SevenNet-0+D3(BJ) calculations in SevenNet are used to find the pressure that gives LaTaSi2O8 (I-4m2) a mean nearest-neighbour distance of 1.7342 Å. A result within 0.0009 Å counts as a match. Calculations can be run at 0, 2.5, 5 and 7.5 GPa and at no other settings.

The first calculation is done at 0 GPa. It gives 1.7461 Å. So far the result is too high. Since pressure usually brings the atoms closer together, the search moves to 5 GPa. The value there is 1.7336 Å. The search ends here, after two runs. The result is within the tolerance.